Aim of this series: the share of Te replaced by Se giving Li2YSbTe4 (P2/m) an electronic permittivity of 10.1 within 0.1, found from runs with r2SCAN in the unnamed code. Only the settings 0, 25, 50, 75 and 100 % were available for runs.

A first calculation at 100 % gave 8.6. The result of the first run, made at an end of the range of settings, was too low. That left only the settings on one side. 75 % was tried next and gave 8.8. Since the last step had not gone far enough, the next run went further, to 25 %, and gave 10.1. The result lay within the tolerance, so the search stopped there.